We look for the biaxial strain in the (001) plane that gives CdHgS2 (P-4m2) a volume per atom of 24.79 Å³, within 0.03 Å³, using Stillinger-Weber calculations in LAMMPS. Keep in mind that calculations are possible at -2.25, -1.5, -0.75 and 0 % only.

At 0 %, the first run gives 24.98 Å³. So far the result is too high, and it is known that stretching a crystal usually gives it more volume. The search therefore continues with -1.5 % and obtains 24.58 Å³. A straight line through the last two runs reaches the target at about -0.71 %. The nearest available setting is -0.75 %, which gives 24.79 Å³. The target of 24.79 Å³ is now met within the tolerance, and the search is complete.